The aim was a density of 3.847 g/cm³ for MgCd2S3 (P6_3mc), to within 0.005 g/cm³, by adjusting the biaxial strain in the (10-10) plane. The calculations used PBE in VASP. No settings other than -1, 0, +1 and +2 % can be used for the runs.

At 0 %, the calculation gives 3.811 g/cm³. At this point the result is too low. It is known that stretching a crystal usually lowers its density, so the search moves to −1 %. This gives 3.848 g/cm³. This lies within the tolerance, so the search ends here.